## Screening crystals of three elements for a target band gap

The search covers 9 crystals of three elements and stops at one whose band gap is 4.651 eV, within 0.200 eV. Calculations use HSE06 in the unnamed plane-wave code, one candidate per run. These calculations start from structures relaxed with another method, PBEsol.

Already known for every candidate is the mean atomic mass, listed here:

\begin{tabular}{lrr}
\hline
candidate & structure & mean atomic mass (u) \\
\hline
Ta3Al3N8 & Pm & 53 \\
Co2ReSi & Heusler & 83 \\
Y2Ti2O7 & Fd-3m & 35 \\
SrTiO3 & I4/mcm & 37 \\
TaAlO4 & Pnc2 & 45 \\
TiSi2O6 & C222 & 22 \\
SnSe4C & C2/m & 74 \\
Mg2ZnO3 & P-3m1 & 27 \\
GaAlAs2 & P3m1 & 62 \\
\hline
\end{tabular}

The choice of candidate follows a trend from earlier results for crystals of three elements: where the mean atomic mass is higher, the band gap is mostly smaller.

The first candidate is Mg2ZnO3, with a band gap of 4.942 eV. To lower the result, the search moves to a higher mean atomic mass, choosing Y2Ti2O7 (35 u). Its result is 4.517 eV. The result is close enough to the target, and the search stops at this crystal.